This brief looks for the pressure at which LiInO (P4/mmm) has a volume per atom of 12.493 Å³, to within 0.070 Å³. The calculations use PBEsol and are run with VASP 6.6.1. For reference, the available settings are 0, 2.5, 5, 7.5 and 10 GPa, and no others.

Starting at 0 GPa, the calculation gives 13.233 Å³.

It is known that pressure lowers the volume per atom. With the current value too high, the next setting to try is 5 GPa, which yields 12.462 Å³.

That is close enough to the target of 12.493 Å³, and the search stops here.

The exact target of 12.493 Å³ would lie at about 4.80 GPa, by interpolation between the runs.